Which of 8 crystals of the Cu3Au type that contain cadmium has a density of states near the Fermi level of 0.39 states/eV per atom within 0.01 states/eV per atom is determined by PBE calculations in GPAW, one candidate at a time.

The mean atomic mass of each candidate is already known:

| candidate | mean atomic mass (u) |
|---|---|
| NbCd3 | 107.5 |
| ZrCd3 | 107.1 |
| CdAu3 | 175.8 |
| MgCd3 | 90.4 |
| InCd3 | 113.0 |
| TaCd3 | 129.5 |
| Cd3Au | 133.6 |
| Cd3Pd | 110.9 |

Among crystals of the Cu3Au type that contain cadmium, a higher mean atomic mass has mostly gone with a lower density of states near the Fermi level in earlier results. The search uses this as a guide.

1. The search begins with Cd3Au, at 0.32 states/eV per atom.
2. Too low, so we move to a lower mean atomic mass: TaCd3, with 129.5 u, gives 0.39 states/eV per atom.

The result meets the target of 0.39 states/eV per atom within tolerance, and the search ends with this crystal after two runs.